The aim is to find the biaxial strain in the (0001) plane that brings the mean nearest-neighbour distance of SiGe5N8 (R-3m) to 1.941 Å, within 0.003 Å. This is done by a sequence of calculations with PBE in Quantum ESPRESSO. The settings open to calculation are restricted to -3, -1.5, 0, +1.5 and +3 %.

The search is begun at -3 %, where 1.889 Å is obtained.

Because the current result is too low and stretching a crystal usually moves its atoms apart, the search proceeds to -1.5 %. The value found there is 1.908 Å.

A straight line drawn through the last two points meets the target at about +1.1 %. The next run is carried out at the nearest available setting, +1.5 %, with the result 1.943 Å.

The tolerance is thereby met, and no further runs are needed.